Locating the pressure that gives Ag2PdO2 (Immm) a chosen density

Calculations with PET-OMat-S, run in UPET, are used to find the pressure at which Ag2PdO2 (Immm) has a density of 8.44 g/cm³ to within 0.04 g/cm³. The choice of setting is confined to 0, 2, 4 and 8 GPa.

The search starts at 8 GPa, which gives 8.98 g/cm³.

Current value: too high. As pressure raises the density, the search turns to 2 GPa, which returns 8.47 g/cm³.

With 8.47 g/cm³ at 2 GPa, the target of 8.44 g/cm³ is reached after two runs.